For KBrO3 (R3m), we look for the thickness of a film with (11-20) faces at which the minimum direct gap equals 6.1 eV within 0.1 eV. Each run uses HSEsol in VASP. A relaxation with PBEsol precedes these calculations and fixes the crystal structures. The calculations cover only the settings 5.9, 8.9, 11.8 and 14.8 Å.

We start the search at 14.8 Å, which gives 5.3 eV. With the first run at the outermost setting and its value too low, all remaining settings lie on a single side. The calculation therefore continues with 11.8 Å, which yields 5.5 eV. We continue in the same direction, since the last step does not go far enough, and run at 5.9 Å. This gives 6.1 eV. This lies within the tolerance, and the search ends after three runs.